Finding the strain along [001] under uniaxial stress that gives Ba2ZrTiO6 (Pmm2) a chosen volume per atom

At which strain along [001] under uniaxial stress does the volume per atom of Ba2ZrTiO6 (Pmm2) reach 14.08 Å³, to within 0.01 Å³? Calculations with PET-MAD-S 1.6 in UPET are used to find out. A run may be requested at -0.75, 0, +0.75 and +1.5 %, but not at any other setting.

The first run, at 0 %, gives 13.96 Å³.
The current value is too low. It is known that stretching a crystal usually gives it more volume, so the appropriate next step is +0.75 %, for which the value is 14.03 Å³.
A straight line through the last two runs reaches the target at about +1.29 %. The nearest available setting is +1.5 %, which gives 14.09 Å³.
This is within the tolerance of the target, and the search is complete.

For reference, the runs are gathered below in the sequence in which they were performed.

| strain (%) | volume per atom (Å³) |
|---|---|
| 0 | 13.96 |
| 0.75 | 14.03 |
| 1.5 | 14.09 |